Which of 10 crystals that contain zirconium has a formation energy of -1.308 eV/atom, within 0.070 eV/atom? We calculate the formation energy candidate by candidate with PET-OMat-S in UPET.

The table below lists the volume per atom of each candidate from earlier calculations.

```
candidate   structure  volume per atom (Å³)
Zr2TiN3          C2/m                 11.33
ZrHfN2         P4/mmm                 11.89
ZrTi2          I4/mmm                 19.16
ZrTi7N8          C2/m                  9.96
ZrHf4CN4          R3m                 11.95
ZrNbAg2          Amm2                 18.84
ZrTi2C3        I4/mmm                 11.26
Zr2Hf3CrN6       P2/m                 11.38
ZrTiH2           Pmm2                 11.60
ZrTi2MoSi4       Pmm2                 15.71
```

Earlier results indicate that, among crystals that contain zirconium, the formation energy is mostly higher when the volume per atom is larger. We let this guide the search.

1. The search opens with ZrNbAg2. Its formation energy is 0.129 eV/atom.
2. The result lies above the target. We move to a smaller volume per atom and choose ZrHf4CN4 (11.95 Å³), which yields -1.665 eV/atom.
3. This is too low, so we take a crystal with a larger volume per atom next: ZrTi2MoSi4, whose volume per atom is 15.71 Å³. It gives -0.425 eV/atom.

The search ends here without a match. The results so far and the search rule place the wanted volume per atom between 11.95 Å³ and 15.71 Å³, but none of the untried candidates falls in that range. The closest value comes from ZrHf4CN4, at -1.665 eV/atom.